One candidate at a time, the electron affinity of 12 films with (11-20) faces is calculated with rSCAN in VASP until one lies within 0.06 eV of 3.91 eV. Structures used here come from an earlier relaxation with PBE.

For each candidate, the band gap is already known from earlier calculations:

```
candidate          crystal structure    film  band gap (eV)
Mg2GeSe3(11-20)                P-3m1   7.9 Å            1.5
GaInBiAs(11-20)                  R3m   8.9 Å            0.7
GaAlN2(11-20)                    R3m   6.3 Å            2.3
SiPbC2(11-20)                   P3m1   6.8 Å            0.2
ZnBeO2(11-20)                   P3m1   8.9 Å            2.9
AlP(11-20)                  wurtzite  11.7 Å            2.2
Ge2SnTe2Se(11-20)               P3m1   4.2 Å            1.0
BaPbSeS(11-20)                   R3m   9.0 Å            2.2
BeSe(11-20)                 wurtzite   3.7 Å            4.3
Mg5Se2S3(11-20)                  R3m   6.2 Å            3.4
HgCdTe2(11-20)                   R3m   4.7 Å            1.8
MgZnO2(11-20)                   R-3m   9.1 Å            1.5
```

The choice draws on earlier results for films with (11-20) faces: those with a larger band gap mostly show a smaller electron affinity.

First in line is BeSe(11-20), whose electron affinity is 2.55 eV. The value lies below the target, so the search turns to a smaller band gap and takes AlP(11-20), at 2.2 eV. This gives 3.91 eV. Here the search stops, since this crystal meets the target within the tolerance.